The aim here is to find the number of layers at which the ionisation energy of MoTe2 (P6_3/mmc) equals 5.048 eV to within 0.006 eV. The calculations use r2SCAN+rVV10 as implemented in VASP. Calculations are available only at 1, 2, 3 and 4 layers.

A first calculation at 3 layers yields 4.985 eV. A value below the target after one run leaves the direction open, so the next run is placed at 2 layers. The result is 5.051 eV. The result is close enough to 5.048 eV to lie within the tolerance, so the search stops here.